# Picking a crystal by net spin moment per atom among crystals of space group P-3m1

Which of 12 crystals of space group P-3m1 has a net spin moment per atom of 0.5 μB, within 0.1 μB? The net spin moment per atom is calculated with PBEsol in FLEUR, one candidate at a time. Before these calculations, the structures had been relaxed with another method, PBE. Known from earlier calculations, the density of states near the Fermi level of each candidate is given in the following table.

| candidate | DOS within 0.2 eV of the Fermi level (states/eV per atom) |
|---|---|
| FeNi5 | 1.396 |
| TiCrS2 | 0.790 |
| FeNi2O3 | 0.886 |
| Hf2CrN3 | 0.330 |
| TiCrO2 | 0.812 |
| TiMnSb2 | 0.759 |
| CrWN2 | 0.679 |
| CoRh | 1.366 |
| Fe3Co2Ni | 1.242 |
| MnCo2RuPb2 | 0.565 |
| Fe3Co2Pt | 1.099 |
| FeNi3Si2 | 0.584 |

Earlier results for crystals of space group P-3m1 show that those with a higher density of states near the Fermi level mostly have a larger net spin moment per atom, and this guides the choice.

1. As a first candidate, FeNi2O3 gives 1.3 μB.
2. Since the result is too high, we pick a crystal with a lower density of states near the Fermi level, namely MnCo2RuPb2 (0.565 states/eV per atom), and get 0.9 μB.
3. The result is too high, so the search moves to a lower density of states near the Fermi level. For Hf2CrN3, with 0.330 states/eV per atom, the value is 0.3 μB.

No untried candidate has a density of states near the Fermi level between 0.330 states/eV per atom and 0.565 states/eV per atom, which is where the results so far and the search rule place the wanted crystal. With that, the search is over after three runs. The nearest value came from Hf2CrN3: 0.3 μB.